Question: at which strain along [111] under uniaxial stress does the volume per atom of BaZrO3 (cubic perovskite) reach 14.808 Å³, within 0.006 Å³? We answer this with rigid-ion Morse calculations in LAMMPS 22 Jul 2025. Only the settings -1, -0.5, 0, +0.5 and +1 % are available for runs.

At 0 %, the first calculation gives 14.778 Å³. The search stands at a value that is too low. It is known that stretching a crystal usually gives it more volume. Following that, the next setting is +0.5 %. It gives 14.807 Å³. That is close enough to 14.808 Å³. We stop after two runs.